Which thickness of a film with (110) faces brings the electron affinity of AgGaS2 (I-42d) to 4.19 eV? We accept anything within 0.03 eV. To find out, we run PBEsol in VASP. The catch is that runs exist for 4, 8, 12 and 16 Å and for nothing in between.

We start at 4 Å. The result is 3.78 eV. At the extreme setting used first, the computed value is too low. The remaining settings lie on a single side, and 8 Å is taken next. It gives 4.21 eV. That result falls inside the tolerance. The search ends here, with two runs in total.